Finding the pressure that gives Zr2Fe2AsI (R3m) the lattice parameter c we want

Our goal here is a lattice parameter c of 20.44 Å for Zr2Fe2AsI (R3m), within 0.02 Å. We vary the pressure and calculate each setting with PBEsol in CP2K 2026.2. The runs are limited to 0, 2.5, 5 and 10 GPa, and nothing in between.

Running first at 0 GPa, we get 20.66 Å.

Right now we are too high. Here the physics helps: pressure usually shortens the lattice parameters. That points us to 5 GPa, which gives 20.44 Å.

So 5 GPa is our answer, with 20.44 Å. It takes two runs to get there.